There are 13 crystals that contain zinc. We need one with a band gap of 0.614 eV within 0.050 eV. Each candidate is run separately with PBE in the unnamed code. From earlier calculations, the formation energy of every candidate is known. It is listed below.

| candidate | formation energy (eV/atom) |
|---|---|
| Pr3ZnC (Pm-3m) | -0.19 |
| ZnCd2Te3 (Imm2) | -0.46 |
| TaZn2Ru (Heusler) | 0.09 |
| Zn4SeS3 (P3m1) | -0.78 |
| Zn3Ag3Si2 (Pmm2) | 0.18 |
| Mg3Zn4CdO8 (Pm) | -1.81 |
| MgZn2 (cubic Laves) | -0.12 |
| ZnCdTeSe (R3m) | -0.56 |
| Zn2AlGaIn2O8 (R3m) | -1.81 |
| K4ZnAsP (R3m) | -0.44 |
| ZnHg2TeS2 (Imm2) | -0.30 |
| ZnSn2Te2Se (P3m1) | -0.29 |
| MgZn3 (P6_3/mmc) | -0.06 |

Guide for the choice: among crystals that contain zinc, a higher formation energy has mostly come with a smaller band gap in earlier results. The first run is on TaZn2Ru. It gives 0.000 eV. The value falls short. A crystal with a lower formation energy should help. ZnCdTeSe, at -0.56 eV/atom, gives 0.606 eV. At 0.606 eV, ZnCdTeSe is close enough to 0.614 eV. The search ends after two runs.